For ZrSiC2 (R3m), the goal is a band gap of 1.07 eV within 0.01 eV, and PBE+SOC calculations in SIESTA are used to find the biaxial strain in the (0001) plane that achieves it. Before these calculations, the structures had been relaxed with PBEsol. Runs were possible at 0, +1.2, +2.4 and +3.6 % and at no other settings, which limits the question to these points.

The first run, at 0 %, gives 0.94 eV. With the first run at a limit of the range and its value too low, the search could move in one direction only. It turned next to +2.4 %, and the result was 1.07 eV. The result falls within the tolerance, which ends the search after two runs.